## Screening crystals that contain mercury for a target band gap

Which of the 11 crystals that contain mercury reaches a band gap of 1.129 eV, within 0.040 eV? To answer this, r2SCAN calculations in VASP are run for one candidate at a time. Relaxation of the crystal structures had been done beforehand with PBEsol. Already known for all candidates, the mean atomic mass is listed below.

```
candidate    structure  mean atomic mass (u)
Cd4HgSe2S3         R3m                    90
HgPbSeS           P3m1                   130
Hg2Pb3Te5         C2/m                   166
Mg2In2HgPb          Pm                   114
Ag3Hg3P2          Pmmm                   123
GaHg3           I4/mmm                   168
Zn2HgTe3         I-4m2                   119
Ga2HgSe2          C2/m                   100
K2Hg2SbAs        P-6m2                   113
Mg3Hg2Se3S2        R3m                    78
K4HgAs2           R-3m                    72
```

Earlier results for crystals that contain mercury show that those with a higher mean atomic mass mostly have a smaller band gap, and this guides the choice. The first candidate is Mg2In2HgPb, with a band gap of 0.000 eV. Too low. Next comes K4HgAs2, whose mean atomic mass is lower, at 72 u, and its result is 1.121 eV. Here the search stops, since this crystal meets the target within the tolerance.